Which of 12 crystals that contain palladium has a maximum atomic spin moment of 4.07 μB, within 0.09 μB? The search answers this by calculating one candidate at a time with r2SCAN+rVV10 in VASP. The table shows the volume per atom for each candidate. These values were obtained in earlier calculations.

| candidate | volume per atom (Å³) |
|---|---|
| Ni3Pd (R-3m) | 11.762 |
| Fe3Pd (Cu3Au type) | 12.882 |
| Co2Pd (I4/mmm) | 12.237 |
| FePd (CsCl type) | 13.912 |
| MnPd3 (Cu3Au type) | 14.709 |
| FePd2Pt (Pmmm) | 14.385 |
| EuPd2 (cubic Laves) | 19.180 |
| MnFePd2 (I-4m2) | 14.120 |
| FePd3 (Cu3Au type) | 14.259 |
| CoPd (CsCl type) | 13.586 |
| CoPd (WC type) | 12.987 |
| Fe2CoPd (P3m1) | 12.633 |

For crystals that contain palladium, earlier results link volume per atom and maximum atomic spin moment. A higher value of one mostly comes with a higher value of the other. The choice of candidates follows this.

The search starts with Co2Pd. The result is 2.00 μB.

This is below the target. The next crystal is MnPd3, whose volume per atom of 14.709 Å³ is larger. It gives 4.13 μB.

The target of 4.07 μB is reached within the tolerance. This crystal is the answer, found after two runs.